The runs below seek the strain along [0001] under uniaxial stress at which Mg4SiGeO8 (P3m1) has a transverse strain of 0.407 %, within 0.040 %. All of them were carried out with PET-MAD-S 1.6 in UPET. The settings available for runs are -1.6, -0.8, +0.8 and +1.6 %, and each run uses exactly one of them.

Starting at +1.6 %, the value obtained is -0.358 %.
The value so far was too low, and since a crystal that is stretched in one direction usually shrinks across it, the search moved to +0.8 %, which gave -0.184 %.
Drawing a straight line through the two most recent results puts the target at about -1.92 %. The closest setting that can be used is -1.6 %, which gives 0.401 %.
This meets the target of 0.407 % within the tolerance, and the search stopped after three runs in total.